Tuning the density of states near the Fermi level of HfTe2 (CdI2 type) by share of Hf replaced by Nb

At which share of Hf replaced by Nb does HfTe2 (CdI2 type) reach a density of states near the Fermi level of 0.40 states/eV per atom, within 0.05 states/eV per atom? We answer this with rev-vdW-DF2 calculations in VASP 6.6.1. Runs can only be done at 0, 33.3, 66.7 and 100 %.

A first run at 0 % returns 0.30 states/eV per atom. Starting from an extreme setting left just one direction open once the first value proved too low. Next in line is 33.3 %, which yields 0.54 states/eV per atom. Neither 0 % nor 33.3 %, which are neighbours among the available settings, gives a result within the tolerance, although 0.40 states/eV per atom lies between the two. Of these, 0 % is closer, with 0.30 states/eV per atom. A linear estimate places the target near 14 %.